Finding the pressure that gives ZnSnO2 (P4mm) a wanted lattice parameter c

Our aim is to tune the pressure until the lattice parameter c of ZnSnO2 (P4mm) equals 11.41 Å within 0.03 Å, with every step computed using PBE+D3 in SIESTA 5.4.2. The calculations, however, can only be carried out at 0, 1, 2 and 4 GPa, and at no other settings.

At 0 GPa, the initial run gives a value of 12.10 Å. The result up to this point is too high. It is known that pressure usually shortens the lattice parameters, so the setting has to be shifted accordingly, and with 2 GPa the calculation gives 11.73 Å. Drawing a straight line through the two latest results, we expect the target near 3.7 GPa. We therefore run at 4 GPa, the closest setting available, and obtain 11.41 Å. With this result inside the tolerance, the search stops, having taken three runs in total.

To close this part, the table below summarizes every run in the sequence in which it was carried out.

| pressure (GPa) | c (Å) |
|---|---|
| 0 | 12.10 |
| 2 | 11.73 |
| 4 | 11.41 |